The target is a surface energy of 1.547 J/m², within 0.040 J/m². The candidates are 10 films with (11-20) faces. They are calculated one after the other with PBEsol in VASP.

The table lists the mean nearest-neighbour distance of each candidate from earlier calculations.

```
candidate          crystal structure    film  mean nearest-neighbour distance (Å)
AlInP2(11-20)                   P3m1   4.0 Å                                2.351
GaAlSb2(11-20)                   R3m  10.9 Å                                2.644
TiVCN(11-20)                     R3m   5.9 Å                                1.954
Li2TaNbO6(11-20)                 R-3  10.3 Å                                1.891
Ga2In3As5(11-20)                 R3m   6.3 Å                                2.520
Sc2CS(11-20)                    P3m1   5.6 Å                                2.149
CoAgO2(11-20)                   R-3m   7.1 Å                                1.905
Al4GaAs2P3(11-20)                R3m   7.9 Å                                2.365
NiSi2(11-20)                   P-3m1   5.7 Å                                2.245
SnPbSe2(11-20)                  R-3m   8.5 Å                                2.786
```

We rely on a trend seen in films with (11-20) faces. There, the surface energy is mostly lower when the mean nearest-neighbour distance is larger. The trend applies only to films with (11-20) faces.

First comes Ga2In3As5(11-20). The calculated surface energy is 0.591 J/m². The value falls short. A smaller mean nearest-neighbour distance should help, so NiSi2(11-20) (2.245 Å) is next. It gives 1.243 J/m². A straight line through the two latest results hits the target at a mean nearest-neighbour distance of roughly 2.117 Å. The best match left is Sc2CS(11-20) with 2.149 Å. Its value is 0.954 J/m². Sc2CS(11-20) does not follow the rule of thumb. Its result lies further from the target. The mean nearest-neighbour distance is clearly not the only factor, and the search goes on. Since the result is too low, the next choice is CoAgO2(11-20), with a smaller mean nearest-neighbour distance of 1.905 Å. The calculation gives 1.543 J/m². Its result lies within the tolerance of the target value, 1.547 J/m². This crystal is the one sought.